### Matching a wanted Young's modulus within crystals of space group R3

Which of 14 crystals of space group R3 has a Young's modulus of 38.47 GPa, within 7.00 GPa? The Young's modulus is calculated with SevenNet-l3i5 in SevenNet 0.13.0, one candidate at a time.

The volume per atom of each candidate is known from earlier calculations. The values are listed below.

```
candidate,volume per atom (Å³)
Sc2GaInS6,21.2
AlGaIn2Se6,24.2
Sc2GaInSe6,25.1
NaNb2AgO6,12.7
Mg2TiGeO6,10.3
MgZn3Cd2O6,13.8
HfTiMn2O6,11.8
Sc2GaInO6,11.8
Zr3GaMo3Sn,18.5
ScAl3Ga4O12,9.8
Zn2WGeO6,12.5
ScAlGaInS6,20.0
ZnCuSi2O6,9.2
Ba3MgZn2B3O9F3,14.2
```

In earlier results for crystals of space group R3, the volume per atom and the Young's modulus mostly move in opposite directions. A larger volume per atom thus points to a lower Young's modulus. This guides the choice.

For ScAlGaInS6, the first candidate, the Young's modulus is 77.32 GPa. The value exceeds the target. A larger volume per atom is called for. AlGaIn2Se6 has 24.2 Å³ and gives 34.57 GPa. The crystal matches the target within the tolerance. The search ends.